Candidates are drawn from 10 crystals of two elements, and for each in turn the minimum direct gap is calculated with optB88-vdW in Quantum ESPRESSO 7.5. The aim is a value of 1.790 eV, within 0.070 eV. All structures used here had first been relaxed with PBE+D3(BJ).

The known mean atomic masses of the candidates are as follows.

| candidate | structure | mean atomic mass (u) |
|---|---|---|
| Sb2S3 | R-3m | 67.94 |
| InSe | R3m | 96.90 |
| Bi2Se3 | R-3m | 130.97 |
| MoS2 | P6_3/mmc | 53.36 |
| In2S3 | R-3m | 65.16 |
| Bi2S3 | R-3m | 102.83 |
| HfS2 | CdI2 type | 80.87 |
| V2O5 | P2_1/m | 25.98 |
| SnO | Pmn2_1 | 67.35 |
| WSe2 | P6_3/mmc | 113.93 |

Among crystals of two elements, a higher mean atomic mass has mostly gone with a smaller minimum direct gap in earlier results, and the choice is guided by this.

The first calculation, for Sb2S3, yields 0.215 eV. The value lies below the target, so V2O5, whose mean atomic mass of 25.98 u is lower, is calculated next, giving 1.730 eV. As the value meets the target of 1.790 eV within the tolerance, the search ends with this crystal.